# Identification of a crystal with a given longitudinal speed of sound among crystals of two elements

Calculations with PET-OMat-S in UPET 0.3.1 are made, one candidate after another, to find which of 15 crystals of two elements reaches a longitudinal speed of sound of 4.8 km/s within 0.1 km/s.

Earlier calculations provide the mean nearest-neighbour distance for every candidate. These values are given in the following table.

| candidate | mean nearest-neighbour distance (Å) |
|---|---|
| GaN (rock salt) | 2.138 |
| Ge3C (C2/m) | 1.948 |
| MnMo (CsCl type) | 2.588 |
| MnNi4 (I4/mmm) | 2.471 |
| Si7C (P-4m2) | 2.226 |
| MoN (NiAs type) | 2.179 |
| NbW (Cmmm) | 2.802 |
| LuRu (CsCl type) | 2.883 |
| MnCo (P4/mmm) | 2.466 |
| NbRu (P4/mmm) | 2.763 |
| TaW5 (Cmmm) | 2.753 |
| Al2Au (antifluorite) | 2.620 |
| Rh3Ge (Cu3Au type) | 2.717 |
| Ti3N (P6_322) | 2.075 |
| MgAl3 (Cmmm) | 2.904 |

For crystals of two elements, previous results indicate that the longitudinal speed of sound is mostly lower where the mean nearest-neighbour distance is larger. The choice of the next candidate is based on this trend.

Starting with Ge3C, one obtains a longitudinal speed of sound of 5.6 km/s. The value lies above the target. The search therefore turns to GaN, whose mean nearest-neighbour distance of 2.138 Å is larger, and obtains 7.3 km/s. This runs counter to the guiding tendency: GaN is further from the target than before. The mean nearest-neighbour distance accounts for the result only in part, and the search continues. Since the value is too high, Rh3Ge is calculated next, its mean nearest-neighbour distance (2.717 Å) being larger. The result is 5.3 km/s. The last two results, joined by a straight line, suggest a mean nearest-neighbour distance of about 2.862 Å. Among the candidates not yet calculated, LuRu (2.883 Å) is closest. It gives 3.8 km/s. A straight line through the preceding two results points to a mean nearest-neighbour distance of about 2.772 Å. The candidate nearest this value is NbRu (2.763 Å), for which 5.4 km/s is obtained. Drawing a straight line through the last two points, one expects the target at a mean nearest-neighbour distance of roughly 2.808 Å. NbW, with 2.802 Å, lies nearest to this and yields 4.8 km/s. The target is reached by NbW, with 4.8 km/s. A total of six runs was needed.